**Finding the biaxial strain in the (0001) plane that gives MnFe2Ni9 (P-3m1) the in-plane stress we want**

The question here is simple: which biaxial strain in the (0001) plane gives MnFe2Ni9 (P-3m1) an in-plane stress of 8.999 GPa, to within 1.000 GPa? We answer it step by step with MEAM calculations in LAMMPS. Runs are possible at -3, -1.5, +1.5 and +3 %, and at no other settings in between or beyond these.

Starting at +1.5 %, we obtain 4.699 GPa.

At the moment the value is too low. It helps to recall that more stretching needs more tensile stress. Following this, we choose +3 %, and the result is 8.454 GPa.

That is close enough to the target of 8.999 GPa, and we can stop.